Task: find the biaxial strain in its plane at which the mean nearest-neighbour distance of Ge2BiSb3Te8 (single layer) reaches 2.9717 Å, within 0.0009 Å. We answer this with r2SCAN calculations in VASP. The available settings are 0, +0.75, +1.5 and +2.25 %. No other values can be used.

We start at 0 %. The result is 2.9537 Å. The current value is too low. Because stretching a crystal usually moves its atoms apart, the next setting is +0.75 %. This run gives 2.9610 Å. We draw a straight line through the last two results. It meets the target at about +1.85 %. We run at +1.5 %, the closest setting we have, and get 2.9665 Å. A straight line through the last two points crosses the target near +2.21 %. The closest setting we can run is +2.25 %. It gives 2.9718 Å. This lies within the tolerance. The search took four runs.